This page records a search among 14 crystals that contain palladium for a maximum lasting d-shell moment of 0.07 μB (tolerance 0.01 μB). Each candidate was calculated individually with PBEsol+DMFT as implemented in w2dynamics 1.1.5 on the bands of Quantum ESPRESSO 7.5. The geometries were taken from an earlier relaxation performed with r2SCAN. The calculations assume a paramagnet at 600 K. Earlier calculations provide the maximum instantaneous d-shell moment for every candidate, as given in the following table.

```
candidate,max. instantaneous moment of a d shell (μB)
TiPdTe4 (P-3m1),1.56
Pd4W (I4/m),0.77
Ta2PdO6 (Cmmm),1.68
PdPt3Se8 (R-3),0.88
NiCuPd2Sn4 (C2/m),0.96
HfZnPd6 (P4/mmm),0.56
TaPdSi (P-62m),0.81
ZrPdSi (P-62m),0.79
CuAuPdSn2 (P3m1),0.68
Pd3Sn (I4/mmm),0.68
Pd4Mo (I4/m),1.90
BaPdO3 (P6_3/mmc),1.11
AlPd4 (I4/m),0.68
Pd3Se2 (R32),0.83
```

In earlier results for crystals that contain palladium, crystals with a larger maximum instantaneous d-shell moment have mostly shown a larger maximum lasting d-shell moment. This observation is used to choose among the candidates.

A first calculation on ZrPdSi yields 0.01 μB.

As the result falls short of the target, the search moves to a larger maximum instantaneous d-shell moment. The next candidate, Pd3Se2 (0.83 μB), yields 0.03 μB.

The next candidate is PdPt3Se8, selected for its larger maximum instantaneous d-shell moment of 0.88 μB, since the previous value was too low. Its result is 0.07 μB.

This crystal meets the target within the tolerance and is the one sought.